**Finding the biaxial strain in the (010) plane that gives ZrTiSi4 (C2/m) a chosen mean nearest-neighbour distance**

We look for the biaxial strain in the (010) plane at which the mean nearest-neighbour distance of ZrTiSi4 (C2/m) reaches 2.514 Å within 0.001 Å, and answer this with PET-MAD-S 1.6 calculations in UPET. Only the settings -1, -0.5, 0, +0.5 and +1 % are open to calculation.

A first calculation at 0 % gives 2.511 Å. The current result is too low. It is known that stretching a crystal usually moves its atoms apart. The search accordingly steps to +1 %, where the value becomes 2.518 Å.

A straight line through the two latest results crosses the target near +0.43 %. We therefore calculate at +0.5 %, the nearest setting, and get 2.514 Å. This is close enough to the target of 2.514 Å, which ends the search after three runs.